Search among crystals of space group Amm2 for a wanted mean nearest-neighbour distance

Calculations with PET-OMat-S+D3(BJ) (UPET) were run on one candidate after the other to find which of 12 crystals of space group Amm2 has a mean nearest-neighbour distance of 2.03 Å, with a tolerance of 0.04 Å. The table that follows gives the mean atomic mass of each candidate, known in advance.

\begin{tabular}{lr}
\hline
candidate & mean atomic mass (u) \\
\hline
ZnCd3TeSe2S & 90.03 \\
AlGa3As2P2 & 55.99 \\
Al3InSb4 & 85.35 \\
BaTi2PbO6 & 53.63 \\
CdHg3SeS3 & 111.17 \\
AlIn3Sb2P2 & 84.61 \\
B2AsN & 27.64 \\
ZnCd3Se3S & 83.95 \\
KScSn2O6 & 41.75 \\
B5SbN6 & 21.65 \\
TaNb2BiO10 & 52.55 \\
BaSrZn2S2O2 & 56.48 \\
\hline
\end{tabular}

The choice of candidates was guided by earlier results for crystals of space group Amm2, in which those with a higher mean atomic mass mostly show a larger mean nearest-neighbour distance.

For TaNb2BiO10, the first candidate, the result is 1.91 Å. Since the value is below the target, the next choice is BaSrZn2S2O2, whose mean atomic mass is higher at 56.48 u. The result is 2.27 Å. As the value is above the target, BaTi2PbO6 is chosen next for its lower mean atomic mass of 53.63 u, and it gives 2.04 Å. Because this result lies within the tolerance, this crystal is the one sought, identified after three runs.